## Adjusting strain along [0001] under uniaxial stress to reach a target Fermi velocity in CuSn (NiAs type)

At which strain along [0001] under uniaxial stress does CuSn (NiAs type) have a Fermi velocity of 11.251 ×10⁵ m/s, to within 0.010 ×10⁵ m/s? Calculations with PBEsol+D3(BJ) in Quantum ESPRESSO are used to answer this. All structures come from an earlier relaxation with r2SCAN. We can run the calculations at -0.5, 0, +0.5 and +1 %, and at no other settings.

The search begins at 0 %, which gives 11.216 ×10⁵ m/s. As the value is below the target and the direction is not yet known, a run at -0.5 % follows. The result is 11.270 ×10⁵ m/s. Neither -0.5 % nor 0 % is close enough, although these neighbouring settings give results on either side of 11.251 ×10⁵ m/s. Of the two, -0.5 % is closer, at 11.270 ×10⁵ m/s. A linear estimate between them reaches the target at roughly -0.32 %.